Among 15 crystals that contain cobalt, the aim was a formation energy of -0.1217 eV/atom to within 0.0300 eV/atom. Each candidate was calculated in turn with optB86b-vdW in VASP.

For guidance, the mean atomic mass was already available for every candidate, as listed.

```
candidate            mean atomic mass (u)
KCoF3 (P4/mmm)                       31.0
CoAg (WC type)                       83.4
Ti3Co3Si2Sn (P-62m)                  55.0
FeCo2Pt (P2/m)                       92.2
Cr2GaCo (Heusler)                    58.2
Fe2Co (Fmmm)                         56.9
CoNiPdPt (Pmmm)                     104.8
TiCo6Mo (P-6m2)                      62.2
MnCo5Pt2 (I4/mmm)                    92.5
CoW2 (Fmmm)                         142.2
CoAgSn8 (C222)                      111.6
Al2Co (P4/mmm)                       37.6
CoNi2Si6 (Immm)                      38.3
Mn3GaCo3Si (P4mm)                    54.9
TiCo (R-3m)                          53.4
```

In earlier results for crystals that contain cobalt, the formation energy was mostly higher when the mean atomic mass was higher. The candidates were chosen with this in mind. First, CoW2 was calculated and gave 0.0693 eV/atom. Too high: the next choice was CoNiPdPt, whose mean atomic mass was lower at 104.8 u. The result was -0.0088 eV/atom. From a straight line through the two latest results, the target lay near a mean atomic mass of 50.7 u. We took TiCo, at 53.4 u, and obtained -0.1142 eV/atom. This was the crystal being looked for, and the search ended there.